We ask at which biaxial strain in the (0001) plane the band gap of NaInSe2 (R-3m) reaches 0.945 eV, within 0.010 eV, and answer this with PBE calculations in GPAW 26.7.0. The crystal structures had been relaxed with PBEsol before these calculations. Runs are available at -3.6, -2.4, -1.2 and 0 % and at no other settings.

Our first calculation was done at -3.6 %. It yields 0.904 eV. Because the first run was already at a limit of the range and came out too low, the remaining choices all fall on one side. -1.2 % was next in line and produced 1.036 eV. Following a straight line through the two most recent runs, we expect the target around -2.9 %. At -2.4 %, the nearest available setting, we obtain 0.975 eV. The search ends without a match. Settings -3.6 % and -2.4 % are neighbours, and their results bracket the target of 0.945 eV without either falling within the tolerance. The closest is -2.4 %, with 0.975 eV. Interpolating linearly between them puts the target at roughly -2.9 %.